### Finding a target ionisation energy among sheets that contain silicon

We look for an ionisation energy of 6.209 eV, within 0.060 eV, among 11 sheets that contain silicon. Each candidate is calculated in turn with rVV10 in the unnamed code. From previous calculations, the band gaps of the candidates are:

```json
[
  {"candidate": "SiP", "form": "2 layers", "band gap (eV)": 1.344},
  {"candidate": "Cr2SiGeSe6", "form": "single layer", "band gap (eV)": 0.882},
  {"candidate": "SiS2", "form": "single layer", "band gap (eV)": 1.369},
  {"candidate": "ScSiSe3", "form": "single layer", "band gap (eV)": 1.234},
  {"candidate": "CrSiTe3", "form": "2 layers", "band gap (eV)": 0.549},
  {"candidate": "SiBiTe3", "form": "2 layers", "band gap (eV)": 0.914},
  {"candidate": "SiTe2", "form": "2 layers", "band gap (eV)": 0.829},
  {"candidate": "Cr2SiGeTe6", "form": "single layer", "band gap (eV)": 0.406},
  {"candidate": "In2SiS3", "form": "single layer", "band gap (eV)": 2.246},
  {"candidate": "Al2Si4O11", "form": "single layer", "band gap (eV)": 4.150},
  {"candidate": "SiSbTe3", "form": "single layer", "band gap (eV)": 1.045}
]
```

Among sheets that contain silicon, a larger band gap has mostly gone with a higher ionisation energy in earlier results. The search uses this to pick candidates.

Candidate 1 is Cr2SiGeSe6. The calculation gives 5.758 eV. Too low, so a larger band gap is wanted next. SiS2, with 1.369 eV, gives 6.625 eV. The linear estimate from the last two results is a band gap of about 1.135 eV. The closest remaining candidate is SiSbTe3 (1.045 eV). It gives 5.193 eV. A linear estimate through the last two points gives a band gap of about 1.275 eV. The remaining crystal closest to that is ScSiSe3, at 1.234 eV. It comes out at 6.236 eV. Since this lies within the tolerance, the search ends with this crystal.